Which of 9 crystals of space group Fm-3m has a density of 5.17 g/cm³, within 0.20 g/cm³? Candidates were calculated one at a time with MACE-MPA-0 in MACE.

The mean atomic mass of each candidate was already known and is listed below.

```
candidate  mean atomic mass (u)
LiOsGe2O6                 43.84
Pb2SbPO6                  66.31
Mg2Sc6C                   36.71
Cs2HgMoF6                 67.63
Sr2AlBiO6                 50.72
KLaHf2O6                  63.10
Sr2ZrTiO6                 41.03
Ca2ZrSnO6                 38.61
FeRu7                     95.42
```

The choice was guided by earlier results for crystals of space group Fm-3m, in which a higher mean atomic mass mostly went with a higher density.

For LiOsGe2O6, the first candidate, the density came out as 6.36 g/cm³. Too high, so the search moved to a lower mean atomic mass, choosing Mg2Sc6C at 36.71 u. It gave 2.77 g/cm³. By a straight line through the last two points, the target lay at a mean atomic mass of about 41.48 u. Among the remaining candidates Sr2ZrTiO6 was nearest (41.03 u) and gave 5.06 g/cm³. The crystal sought had been found, after three runs.